Exercise: which of 10 films with (11-20) faces that contain sulfur has an ionisation energy of 5.196 eV, within 0.050 eV? The ionisation energy is calculated with PBEsol in VASP, one candidate at a time. Earlier calculations give the mean nearest-neighbour distance of each candidate. They are listed below.

```
candidate	crystal structure	film	mean nearest-neighbour distance (Å)
Cd2SeS(11-20)	R3m	8.4 Å	2.509
Cd2HgS3(11-20)	P3m1	6.2 Å	2.477
ScCuS2(11-20)	P3m1	7.4 Å	2.282
CdS(11-20)	wurtzite	6.2 Å	2.471
Zr2HfS6(11-20)	P-3m1	4.7 Å	2.485
SnPbSeS(11-20)	R3m	8.4 Å	2.695
Pb2SeS(11-20)	P3m1	5.0 Å	2.734
BaS(11-20)	NiAs type	6.6 Å	3.020
Mg5TeS4(11-20)	R-3m	7.5 Å	2.484
La2SO2(11-20)	P-3m1	4.0 Å	2.330
```

To choose, we look at earlier results for films with (11-20) faces that contain sulfur. There, a lower ionisation energy mostly goes with a larger mean nearest-neighbour distance. First we calculate SnPbSeS(11-20). This gives 4.488 eV. The value is below the target. The next candidate should have a smaller mean nearest-neighbour distance. We take CdS(11-20), whose mean nearest-neighbour distance is 2.471 Å. The result is 6.087 eV. By a linear estimate, the target needs a mean nearest-neighbour distance of about 2.596 Å. The nearest crystal left is Cd2SeS(11-20), with 2.509 Å. Its value is 5.853 eV. Summary of the search. Lower bound on the mean nearest-neighbour distance: 2.509 Å. Upper bound: 2.695 Å. Both bounds follow from the results so far and the search rule. Untried candidates in this range: none. Closest result: Cd2SeS(11-20), with 5.853 eV.